The aim is a lattice parameter b of 3.3354 Å for W3MoTe2S6 (Pm), within 0.0050 Å, and the share of S replaced by Se needed for it is determined by calculation (PET-OMat-S+D3(BJ), UPET). Calculations can be carried out only at the following settings: 0, 16.7, 50, 83.3 and 100 %.

A first run was made at 16.7 %, giving 3.2504 Å. This value is too low, and from a single run the direction of the correction cannot be told, so a second run was made at 0 %. It gave 3.2343 Å. Since the last step moved away from the target, a run on the other side, at 83.3 %, was made and gave 3.3196 Å. A straight line through the last two runs reaches the target at about 99 %. The nearest available setting, 100 %, was run next and gave 3.3347 Å. This meets the target of 3.3354 Å: at 100 %, 3.3347 Å was obtained, after four runs in all.